Identification of a crystal with a given band gap among films that contain gallium

Calculations with PBEsol in VASP are made, one candidate after another, to find which of 14 films that contain gallium reaches a band gap of 1.2 eV within 0.1 eV.

Previous calculations have established the mean nearest-neighbour distance of all candidates. The values are collected in the table that follows.

```
candidate         crystal structure                     film  mean nearest-neighbour distance (Å)
Ga2InAu3(001)                     –   9 Å, In at the surface                               2.6460
GaSbP6(11-20)                   R3m                    7.3 Å                               2.2818
GaIn4As4P(11-20)                R3m                    8.4 Å                               2.5358
GaFe2N(100)                    P2_1                    8.1 Å                               1.9245
AlGaInP3(010)                    Cm                    3.9 Å                               2.3269
Lu2MgGa(110)                Heusler                   10.0 Å                               3.0124
GaIn2(010)                     Fmmm                    7.2 Å                               3.0102
Ga4InAs2P3(010)                  Cm                    4.0 Å                               2.3374
LiGaPd2(110)                Heusler                    4.2 Å                               2.5847
Sc2Al4Ga3N9(010)                  –  14 Å, Sc at the surface                               1.9159
AlGaBSb3(11-20)                P3m1                    4.1 Å                               2.4071
Ga2In3P5(100)                    C2                   18.0 Å                               2.4186
ZnGa2Au3(001)                     –   9 Å, Zn at the surface                               2.5675
GaInBiSb(11-20)                 R3m                    9.1 Å                               2.7310
```

Earlier results for films that contain gallium show that those with a larger mean nearest-neighbour distance mostly have a smaller band gap. This guides the choice of candidates.

The search begins with Lu2MgGa(110). Its band gap is calculated to be 0.0 eV. A smaller mean nearest-neighbour distance is called for, as the last value was too low. For Ga2In3P5(100), with a mean nearest-neighbour distance of 2.4186 Å, the calculation gives 1.1 eV. Since this result is within the tolerance, the crystal in question is the one looked for.